In this example, runs with PBEsol in GPAW 26.7.0 are made at different settings of biaxial strain in the (001) plane until the strain normal to the plane of FeCoCuPd (Pmmm) lies within 0.300 % of 2.894 %. Calculations are available only at the following settings: -3, -1.5, +1.5 and +3 %.

The search starts at +3 %. The result there is -3.251 %. The value so far is too low. Since a crystal that is stretched in a plane usually gets thinner across it, the next setting is -1.5 %, which gives 1.581 %. From a linear estimate based on the last two runs, the target should be reached at roughly -2.7 %. The nearest available setting is -3 %, so the next run is made there. It gives 3.096 %. The target is reached within the tolerance after three runs, and the search ends here.